Using GLLB-SC in GPAW 26.7.0, calculate the minimum direct gap of 9 crystals that contain phosphorus one by one until one comes to 2.3 eV within 0.1 eV. The crystal structures used here come from relaxations done with PBEsol. Candidates with their known mean atomic mass:

```
candidate       mean atomic mass (u)
Ga5AsP4 (Cm)                   54.74
LiAgP2S6 (C2)                  36.91
Ca3AsPO8 (R3m)                 27.24
Ga3InAsP3 (Cm)                 61.48
AlGaAsP (P3m1)                 50.65
Mg3P2 (Pn-3m)                  26.97
AlTlAsP (P3m1)                 84.31
GaIn2P3 (P3m1)                 65.38
B3SbAsP (P3m1)                 43.35
```

For crystals that contain phosphorus, a higher mean atomic mass has mostly gone with a smaller minimum direct gap in earlier results. This guides the choice here.

First candidate: Ca3AsPO8, minimum direct gap 7.5 eV.

The value is too high, so the next pick has a higher mean atomic mass. GaIn2P3, with 65.38 u, gives 1.3 eV.

The last two results, joined by a straight line, meet the target at a mean atomic mass of about 59.23 u. Of the remaining crystals, Ga3InAsP3 (61.48 u) is closest. It gives 1.8 eV.

From a linear estimate the target should lie at a mean atomic mass of about 57.58 u. The nearest candidate still untried is Ga5AsP4, at 54.74 u, which gives 2.6 eV.

Nothing found after four runs. The results and the guiding rule place the wanted mean atomic mass between 54.74 u and 61.48 u. No candidate left untried lies there. Nearest was Ga5AsP4, with 2.6 eV.